### Finding the biaxial strain in the (0001) plane that gives LiAuF6 (R-3) a set density

For LiAuF6 (R-3), we search for the biaxial strain in the (0001) plane that brings the density to 4.980 g/cm³. A result within 0.008 g/cm³ counts as a match. The method is SevenNet-0, and the program is SevenNet. The runs are limited to -1.6, -0.8, 0, +0.8 and +1.6 %.

We begin with a run at 0 %. It gives 4.940 g/cm³. The result was too low, so the setting had to change. From physics, stretching a crystal usually lowers its density. This points to -1.6 %, which gave 5.017 g/cm³. The last two runs give a linear estimate of about -0.83 %. The nearest available setting is -0.8 %. It gives 4.978 g/cm³. This result is within the tolerance. The search took three runs in total.